Which of the crystals that contain silicon has the transverse speed of sound we need

Here is the search for a transverse speed of sound of 3.146 km/s, within 0.060 km/s, among 9 crystals that contain silicon. The transverse speed of sound was calculated for one candidate at a time, with MACE-MPA-0 in MACE. The table below lists each candidate together with its mean atomic mass, known beforehand.

```
candidate             mean atomic mass (u)
Mn3Ga2Co6Si (I4/mmm)                 57.16
SiSn (zinc blende)                   73.40
ZrCoNiSi2 (I-4m2)                    53.00
NbWSiC (P4/mmm)                      79.21
TiNb2SiC4 (P3m1)                     38.73
CoNi2Si3Ge3 (Imm2)                   53.16
SrTaRu2Si2 (P4mm)                    87.81
NiPtSiGe (Pmc2_1)                    88.62
TiSi2SnO8 (Immm)                     29.23
```

Earlier results for crystals that contain silicon show that those with a higher mean atomic mass mostly have a lower transverse speed of sound, and I used that to guide the choice.

1. For TiSi2SnO8, the first candidate, the transverse speed of sound came out as 5.209 km/s.
2. With the result too high, I turned to SrTaRu2Si2, which has a higher mean atomic mass (87.81 u), and obtained 2.142 km/s.
3. A linear estimate based on the last two runs points to a mean atomic mass of about 68.63 u, so I took SiSn, whose mean atomic mass of 73.40 u is the nearest remaining. It gave 2.420 km/s.
4. Drawing a straight line through the two latest results gives about 35.77 u for the mean atomic mass. TiNb2SiC4, at 38.73 u, is the nearest of the remaining crystals, and its result was 3.029 km/s.

No luck, I'm sorry to say. The search is done, and whilst the results and the guiding rule suggest a mean atomic mass somewhere from 29.23 u to 38.73 u, there isn't an untried candidate within those bounds. Of everything tested, TiNb2SiC4 came nearest, at 3.029 km/s.